Goal: an in-plane stress of 0.9 GPa for Cd2SeS (R-3m), within 0.2 GPa, by varying the biaxial strain in the (0001) plane. All runs use PET-OMat-S in UPET. Calculations can be run at -1.6, -0.8, +0.8 and +1.6 % and at no other settings.

The first run, at -1.6 %, gives -1.9 GPa. The value is too low, and more stretching needs more tensile stress. The next setting is therefore +0.8 %, with a result of 0.9 GPa. This meets the target 0.9 GPa within the tolerance. The search ends here, after two runs.